Picking out one of the crystals that contain silver by its band gap

The aim is to find, among 9 crystals that contain silver, a crystal whose band gap is 2.105 eV to within 0.090 eV. Each candidate is calculated in turn with PW91 using Elk 10.4.9. These calculations start from structures that had already been relaxed with r2SCAN. The table below gives the mean atomic mass of each candidate, which is already available.

```
candidate     structure  mean atomic mass (u)
LaAg          CsCl type                   123
AgCl        zinc blende                    72
ScAgO2             R-3m                    46
AgCl          CsCl type                    72
Ag2Pb      antifluorite                   141
CdAg          CsCl type                   110
Cd2AgCCl         P4/mmm                    76
AgCl               Cmcm                    72
LaScAg2O4          P2/m                    58
```

In earlier results for crystals that contain silver, those with a higher mean atomic mass have mostly had a smaller band gap, and this guides the choice here.

The first candidate is AgCl (CsCl type), and its band gap comes out at 0.556 eV. As the result lies below the target, the search continues with ScAgO2, where the mean atomic mass is lower at 46 u, and obtains 2.159 eV. This is the crystal we were looking for, so the search stops here.